At which biaxial strain in the (0001) plane does the volume per atom of GaIn2SbAs2 (P-3m1) reach 23.896 Å³, to within 0.020 Å³? Calculations with PBE in VASP answer the question. The available runs cover -2.4, -1.6, -0.8 and 0 % and nothing in between.

A first run at 0 % returns 24.050 Å³. The value so far is too high. Since stretching a crystal usually gives it more volume, the next setting to try is -1.6 %, which gives 23.738 Å³. A straight line through the last two runs reaches the target at about -0.79 %. The nearest available setting is -0.8 %, which gives 23.893 Å³. The value meets the target of 23.896 Å³ within the tolerance. The search is complete after three runs.